Here we search 9 crystals of space group P3m1 that contain arsenic for a band gap of 0.4 eV within 0.1 eV. We run WC calculations in Quantum ESPRESSO, one candidate after the other.

Before starting, it helps to look at what is already known. The volume per atom of each candidate has been calculated before and is given below.

| candidate | volume per atom (Å³) |
|---|---|
| Ga2BSbAs2 | 21.10 |
| SrMg2AsP | 23.71 |
| Al2SbAs | 25.93 |
| AlGa2SbAs2 | 24.83 |
| BaMg2AsP | 25.58 |
| Ga2SbAs | 25.59 |
| Al2InAs3 | 24.45 |
| CaMg2AsP | 22.08 |
| Ga2InSbAs2 | 26.52 |

We can use what is known about crystals of space group P3m1 that contain arsenic. In earlier results, those with a larger volume per atom mostly had a smaller band gap, and we choose the next candidate accordingly.

The first candidate is Al2InAs3, and its band gap comes out as 0.8 eV.

Too high. We therefore choose Al2SbAs, with a larger volume per atom of 25.93 Å³, and obtain 0.4 eV.

This crystal meets the target of 0.4 eV within the tolerance, so it is the one we were looking for. The search took two runs.